Data for AlN (wurtzite): uniaxial stress against strain along [0001] under uniaxial stress

Sought: the strain along [0001] under uniaxial stress that gives AlN (wurtzite) a uniaxial stress of 6.592 GPa, within 0.700 GPa. All runs were made with PBE+D2 in Quantum ESPRESSO. No settings other than -2, -1, +1 and +2 % were considered in the calculations.

The first run, at -2 %, gives -6.595 GPa. The next run used -1 %, which gave -3.378 GPa. This setting was chosen on the side indicated by physics, since more stretching needs more tensile stress and the preceding value was too low. The target is estimated at about +2.1 % by a straight line through the two latest runs. The nearest setting that can be used is +2 %, and it gives 7.069 GPa. This value lies within the tolerance, so the search was concluded after three runs.

The runs are summarized in the following table in the order in which they were made.

```
strain (%)  uniaxial stress (GPa)
-2                         -6.595
-1                         -3.378
2                           7.069
```